**Finding the right change in volume per atom among sodium-doped crystals that contain tellurium**

We search 8 sodium-doped crystals that contain tellurium for a change in volume per atom of -1.070 %, within 0.100 %, calculating one candidate after another with PBEsol as implemented in the unnamed plane-wave code.

Earlier calculations give the distance to the site's neighbours of each candidate, as listed below.

| candidate | crystal structure | defect | mean distance to neighbours (Å) |
|---|---|---|---|
| ZnTe | wurtzite | Na-doped, cell of 36 atoms | 2.87 |
| CdTe | zinc blende | Na-doped, cell of 32 atoms | 2.94 |
| Pb5Te3Se2 | R-3m | Na-doped, cell of 30 atoms | 3.08 |
| SnPb5Te4S2 | Pm | Na-doped, cell of 24 atoms | 3.09 |
| LiInTe2 | I-42d | Na-doped, cell of 32 atoms | 2.95 |
| CuAgHgGeTe4 | I-4 | Na-doped, cell of 40 atoms | 2.98 |
| Cu2HgSnTe4 | I-42m | Na-doped, cell of 32 atoms | 2.92 |
| PbTe | rock salt | Na-doped, cell of 32 atoms | 3.22 |

Among sodium-doped crystals that contain tellurium, earlier results indicate that the distance to the site's neighbours and the change in volume per atom tend to move in opposite directions. This is used to guide the choice. Our first calculation, for Na-doped CdTe, yields 0.710 %. With the result above the target, we try Na-doped SnPb5Te4S2, whose distance to the site's neighbours of 3.09 Å is larger. Its result is -1.345 %. A straight line through the last two results puts the target at a distance to the site's neighbours of about 3.07 Å. Of the remaining candidates, Na-doped Pb5Te3Se2 (3.08 Å) comes closest, and it gives -1.102 %. That makes it the crystal the search was after, and it ends after three runs.